The task is to find the pressure for which the density of LaNi5 (P6/mmm) equals 9.5 g/cm³, allowing 0.1 g/cm³. Runs are done with PBEsol in VASP 6.6.1. Only 0, 4, 8 and 16 GPa can be run, and nothing else is available.

Starting at 0 GPa gives 8.8 g/cm³. As the value is too low and pressure raises the density, the search moves to 8 GPa. This gives 9.2 g/cm³. From a linear estimate the target lies at about 14.0 GPa. The run at 16 GPa, as near as is available, gives 9.5 g/cm³. Inside the tolerance, so search finished. Total: three runs.